At which pressure does MgCdSn2O6 (R3) have a minimum optical phonon frequency of 123.42 cm⁻¹, within 0.60 cm⁻¹? We answer this question with PBE calculations in VASP 6.6.1. The calculations are possible at 0, 4, 8 and 16 GPa and at no other setting.

We begin with a run at 0 GPa, which gives 110.98 cm⁻¹. I start at one end of the range, and the result falls short. This leaves settings on one side only. With 4 GPa, the value becomes 115.79 cm⁻¹. We fit a straight line to the last two runs and find the target at roughly 10.3 GPa. Running at 8 GPa, the nearest available setting, gives 119.20 cm⁻¹. Drawing a straight line through the last two results, we place the target at about 13.0 GPa. At 16 GPa, the nearest setting we can use, the result is 123.28 cm⁻¹. This meets the target of 123.42 cm⁻¹ within the tolerance, and the search finishes after four runs.